# Finding the thickness of a hydrogen-capped film with (110) faces at which SiGe (zinc blende) reaches a target minimum direct gap

To locate the thickness of a hydrogen-capped film with (110) faces at which SiGe (zinc blende) attains a minimum direct gap of 1.5 eV within 0.1 eV, we performed PBE+D2 calculations in Quantum ESPRESSO 7.5 at several settings. The geometries entering the calculations had been obtained earlier by relaxation with r2SCAN. The setup permits computations at 3.9, 5.9, 7.9 and 9.8 Å, and no further settings are included in the series.

The search opens with a run at 9.8 Å, which gives 1.1 eV.

The extreme setting used in the first run produced a value that was too low, which leaves only one side of the range open. The run with 7.9 Å follows and gives 1.2 eV.

Moving on in the same direction, as the last step did not go far enough, we calculate at 5.9 Å and obtain 1.5 eV.

With this value inside the tolerance, the search is complete after three runs.